# Finding the strain along [0001] under uniaxial stress that gives Mg5In (P-62m) a chosen transverse strain

The strain along [0001] under uniaxial stress is varied for Mg5In (P-62m). The aim is a transverse strain of −0.3 %, with a tolerance of 0.1 %. VASP computes each run with PBE. The available settings are -1.5, -0.75, +0.75 and +1.5 %. No others can be used.

At +1.5 %, the first run yields −0.5 %. The value so far is too low. We know that a crystal that is stretched in one direction usually shrinks across it. The next setting is therefore +0.75 %. It gives −0.2 %. This meets the target. The answer is +0.75 %, with −0.2 %. The search took two runs.